# Searching films with (110) faces for a target ionisation energy

The task is to find, among 13 films with (110) faces, one with an ionisation energy of 6.116 eV, to within 0.100 eV. Each candidate is calculated separately with PBEsol in VASP 6.6.1. All structures were first relaxed with PBE. Only then were the listed properties calculated, with a different method.

The following table collects the band gap of the candidates from earlier calculations.

| candidate | crystal structure | film | band gap (eV) |
|---|---|---|---|
| AgGaS2(110) | I-42d | 8.2 Å | 1.6 |
| Pb6SeS5(110) | P2/m | 11.1 Å | 0.8 |
| Na2LiGaAs2(110) | Cmce | 13.9 Å | 0.7 |
| MgSnPb4S6(110) | P2/m | 10.8 Å | 0.6 |
| LiI(110) | – | 11 Å, I at the surface | 3.6 |
| Sn4PbTe5(110) | I4/mmm | 9.7 Å | 0.4 |
| Li3Sb(110) | Fm-3m | 4.6 Å | 0.6 |
| SiGe(110) | zinc blende | 11.9 Å, H-capped | 0.9 |
| SnSiO4(110) | I4_1/amd | 4.6 Å | 1.7 |
| GeSe2(110) | I-42d | 12.9 Å | 1.4 |
| SiO2(110) | C222_1 | 8.8 Å | 2.5 |
| C(110) | diamond | 5.1 Å, H-capped | 2.4 |
| InCuSe2(110) | I-42d | 6.2 Å | 0.8 |

To choose among the candidates, we use what earlier results for films with (110) faces show: a larger band gap mostly comes with a higher ionisation energy. The search starts with Sn4PbTe5(110), which gives 4.338 eV. Because this is too low, we try SnSiO4(110), which has a larger band gap (1.7 eV), and obtain 7.914 eV. The last two points, on a straight line, reach the target at a band gap near 1.0 eV. The nearest candidate still untried is SiGe(110) (0.9 eV), which gives 4.467 eV. A straight line through the last two results puts the target at a band gap of about 1.3 eV. Of the candidates left, GeSe2(110) comes nearest (1.4 eV), and it gives 6.133 eV. This is close enough to 6.116 eV, so this crystal is the answer to the search.